Out of 13 crystals of the CdI2 type, which one has a Fermi velocity of 4.315 ×10⁵ m/s (within 0.100 ×10⁵ m/s)? To find out, we calculated the Fermi velocity for the candidates one after the other, using r2SCAN+D3(BJ) in VASP 6.6.1.

We start from the mean nearest-neighbour distances of the candidates, which were calculated before:

```
candidate  mean nearest-neighbour distance (Å)
RuSe2                                   2.4784
NaGe2                                   2.6686
MgSe2                                   2.6612
ZrTe2                                   2.9024
RuS2                                    2.3574
TaO2                                    2.0701
NiSe2                                   2.3809
SnTe2                                   3.0204
PtSe2                                   2.5139
CoO2                                    1.8566
NbS2                                    2.4708
TiTe2                                   2.7620
IrTe2                                   2.6537
```

Previous results for crystals of the CdI2 type suggest that the mean nearest-neighbour distance and the Fermi velocity tend to rise together: a larger mean nearest-neighbour distance mostly means a higher Fermi velocity. We let this guide our choice. We started with SnTe2, which gives 8.200 ×10⁵ m/s. This is higher than we want, so we went to RuS2, whose mean nearest-neighbour distance of 2.3574 Å is smaller. We get 2.366 ×10⁵ m/s. From a straight line through the last two results, the target lies at a mean nearest-neighbour distance of about 2.5789 Å. The nearest candidate left is PtSe2, with 2.5139 Å, giving 3.380 ×10⁵ m/s. The linear estimate from the last two results is a mean nearest-neighbour distance of about 2.6582 Å. We chose MgSe2, the nearest of those left at 2.6612 Å, and got 4.289 ×10⁵ m/s. That is close enough, so this is the one.